### Searching crystals that contain zinc for a target effective hole mass

This entry identifies which of 17 crystals that contain zinc has an effective hole mass of 1.18 mₑ, within 0.09 mₑ. It calculates the effective hole mass for one candidate at a time with LDA in VASP. The crystal structures come from an earlier relaxation with a different method, PBEsol. Earlier calculations give the minimum direct gap of each candidate, as the following table lists.

```
candidate          minimum direct gap (eV)
MgZn3Hg2S6 (Cm)                      0.809
MgZnGeO3 (P3m1)                      1.118
ZnTeH4N2 (P2_1)                      2.118
Zn5CdTe5Se (P3m1)                    0.310
Zn2GeSnO6 (R3)                       1.440
MgZnSe2 (P3m1)                       1.477
Zn3HgSe4 (Cm)                        0.359
ZnSi2SnO7 (C2)                       3.221
ZnCd3Te4 (P3m1)                      0.584
Mg2ZnPbTe4 (Cm)                      1.513
Zn3TeO6 (R3)                         1.243
Mg3Zn2O5 (R-3m)                      2.418
Mg2ZnHgTe4 (Cm)                      0.819
ScZnInO4 (R3m)                       1.838
ZnSiCS (R3m)                         1.957
ZnSnO3 (R32)                         1.254
Ta2Zn2O7 (Fd-3m)                     1.812
```

For crystals that contain zinc, earlier results link a larger minimum direct gap to a larger effective hole mass in most cases. The choice of the next candidate follows this trend.

A calculation for Mg2ZnHgTe4, the first candidate, gives an effective hole mass of 0.28 mₑ.

The result falls short of the target. The search moves to a larger minimum direct gap and takes Mg2ZnPbTe4 (1.513 eV), which gives 0.54 mₑ.

A straight line through the last two results reaches the target at a minimum direct gap near 3.221 eV. Nearest among those left is ZnSi2SnO7 (3.221 eV), with a result of 1.92 mₑ.

A straight line through the last two results puts the target at a minimum direct gap of about 2.305 eV. Among the remaining candidates, Mg3Zn2O5 comes nearest (2.418 eV) and gives 1.18 mₑ.

The result for Mg3Zn2O5, 1.18 mₑ, matches the target of 1.18 mₑ, and the search stops after four runs.